Which pressure gives Zr2HfCN2 (P3m1) a volume per atom of 11.92 Å³ within 0.02 Å³? Calculations with PBE in VASP 6.6.1 answer this. Calculations are available only at 0, 2, 4, 6 and 8 GPa.

We start at 0 GPa and obtain 12.30 Å³. The search moves to 4 GPa, because the value is too high and pressure lowers the volume per atom. The result there is 12.11 Å³. A linear estimate from the last two points gives about 8.0 GPa. The closest setting available, 8 GPa, gives 11.93 Å³. With the result this close to 11.92 Å³, within the tolerance, no further runs are needed. The search took three runs.